## Finding a crystal with a target formation energy among crystals that contain cadmium

We look for a formation energy of −0.4187 eV/atom, within 0.0500 eV/atom, among 12 crystals that contain cadmium, calculating one candidate at a time with PBE in GPAW.

We already have the mean atomic mass for all of them, as listed below.

| candidate | mean atomic mass (u) |
|---|---|
| ZnCd2NiSe4 (Pm) | 83 |
| MgCdSeS (R3m) | 62 |
| BaCdPbO4 (I4mm) | 74 |
| NaGaCd2 (F-43m) | 79 |
| ZnCdHgTe3 (Cm) | 127 |
| MgCd2Te3 (I-4m2) | 105 |
| Mg3CdO4 (Cm) | 31 |
| CdPbSeS (Cm) | 108 |
| CdFe5O8 (F-43m) | 37 |
| Mn3ZnCd2Te6 (P312) | 102 |
| Cd2AsI (R-3m) | 107 |
| Mn2CdHg (Heusler) | 106 |

Earlier results show a rule for crystals that contain cadmium: if the mean atomic mass is higher, the formation energy is mostly higher too. The choice follows this rule. The calculation for MgCd2Te3, the first candidate, gives −0.5983 eV/atom. This lies below the target. A crystal with a higher mean atomic mass comes next, namely CdPbSeS (108 u), and the result is −0.5105 eV/atom. Since the value is too low, the next candidate has a higher mean atomic mass: ZnCdHgTe3 with 127 u, giving −0.3695 eV/atom. This is the crystal we were looking for.